The aim is to identify, among 11 crystals that contain tantalum, one whose formation energy equals -1.127 eV/atom within 0.100 eV/atom. Each candidate is calculated separately in VASP using r2SCAN. For all candidates, the mean atomic mass is available in advance, as shown below.

| candidate | mean atomic mass (u) |
|---|---|
| TaNbC2 (P2/m) | 74.47 |
| TaWMo (Fmm2) | 153.58 |
| TiTa2W2C5 (C2/m) | 83.75 |
| TaNb6N7 (R-3) | 59.75 |
| Li2TaNbO6 (R3) | 38.37 |
| NaLaTa2O6 (Fm-3m) | 61.98 |
| TaVN2 (Cm) | 64.98 |
| Ta3Si5 (Pmmm) | 85.41 |
| Hf2TiTaN2 (Amm2) | 102.30 |
| TaNb5CN2 (Cm) | 76.17 |
| Ta2NbW3 (Cmmm) | 167.72 |

The search is guided by earlier results for crystals that contain tantalum: in these, a higher mean atomic mass is mostly accompanied by a higher formation energy.

The first candidate is Ta3Si5, whose formation energy comes out as -0.205 eV/atom.

That is too high, so the next candidate has a lower mean atomic mass: TaNb6N7, at 59.75 u. It gives -1.157 eV/atom.

With this result inside the tolerance, the crystal sought has been found after two runs.